## Finding the pressure that gives Cd5HgTe6 (C2/m) a chosen lattice parameter c

At which pressure does the lattice parameter c of Cd5HgTe6 (C2/m) reach 7.529 Å, within 0.020 Å? Calculations with PET-MAD-S 1.6 in UPET answer this. Calculations are available only at 0, 1, 2, 3 and 4 GPa.

A first run at 0 GPa yields 7.750 Å. 1 GPa comes next and gives 7.532 Å. It was chosen because the value so far is too high and pressure usually shortens the lattice parameters. That is close enough to 7.529 Å. The search needed two runs in all.